Adjustment of strain along [001] under uniaxial stress to reach a set density for RbBr (rock salt)

The question was at which strain along [001] under uniaxial stress the density of RbBr (rock salt) would be 3.454 g/cm³, with a tolerance of 0.004 g/cm³. It was answered by runs with PET-OMAD-S in UPET. The available settings were limited to -3, -2, -1 and 0 %, and no runs were made at other values.

The run at 0 % came first and gave 3.425 g/cm³. The value so far was too low. Since stretching a crystal usually lowers its density, the next run used -2 %, which gave 3.479 g/cm³. The straight line through the two most recent results crossed the target near -1.1 %. At -1 %, the nearest available setting, the result was 3.452 g/cm³. This lay within the tolerance, and no further settings were tried.